The aim is a minimum direct gap of 1.98 eV (tolerance 0.02 eV) for VReS4 (single layer), to be reached by adjusting the biaxial strain in its plane. All runs are carried out with Quantum ESPRESSO at the HSE06 level. Structural relaxation was carried out in advance with r2SCAN. Runs are limited to the following settings: -2, -1, 0, +1 and +2 %.

The first run, at 0 %, gives 1.88 eV.

This is too low. Since one run does not show which direction to take, a second run is made at +1 %, giving 1.78 eV.

From a straight line through the two latest points, the target is expected at about -1.0 %. A run at -1 %, the nearest possible setting, gives 1.98 eV.

Agreement with the target within the tolerance is reached, and the search is closed, three runs having been made.